The question addressed here is which of 11 crystals of space group P3_1 that contain fluorine reaches a lattice parameter a of 4.968 Å, with a tolerance of 0.020 Å. It is answered by calculating the lattice parameter a with PBE+U in VASP 6.6.1, candidate by candidate.

For all candidates, the mean atomic mass is available in advance, as shown below.

```
candidate  mean atomic mass (u)
FeCu2OF5                     33
Li2VOF5                      20
CrHg2OF5                     63
VMnO2F4                      27
VCrO2F4                      26
VMnOF5                       27
Na2VOF5                      23
VCoO2F4                      27
VAg2OF5                      42
VFeO2F4                      27
VFeOF5                       27
```

Among crystals of space group P3_1 that contain fluorine, earlier results indicate that a higher mean atomic mass mostly goes with a larger lattice parameter a. The choice of candidates follows this trend.

The search begins with CrHg2OF5, for which the calculated lattice parameter a is 5.731 Å. With the value too high, Na2VOF5 is chosen next for its lower mean atomic mass of 23 u. The calculation returns 5.457 Å. Too high, so Li2VOF5 is tried next, with a lower mean atomic mass of 20 u. Its result is 4.961 Å. This crystal therefore meets the target of 4.968 Å within the tolerance and is the one sought.